Dependence of the mean nearest-neighbour distance of Al2GaBN4 (Pmm2) on pressure

This section determines the pressure at which the mean nearest-neighbour distance of Al2GaBN4 (Pmm2) reaches 1.674 Å, within 0.001 Å. The question is answered by calculations with rev-vdW-DF2 in VASP. Results can be obtained at 0, 2, 4 and 8 GPa, and at no other settings.

A first calculation is carried out at 0 GPa and returns 1.677 Å.
It is known that pressure usually brings the atoms closer together. As the value at this stage is too high, the search proceeds to 4 GPa, which gives 1.667 Å.
A linear estimate based on the last two results places the target near 1.2 GPa. The run is therefore made at 2 GPa, the closest available setting, and yields 1.672 Å.
Although the results for the adjacent settings 0 GPa and 2 GPa enclose the target of 1.674 Å, both lie outside the tolerance. Of the two, 2 GPa gives the closer value, 1.672 Å. On a linear interpolation the target would be reached at about 1.2 GPa.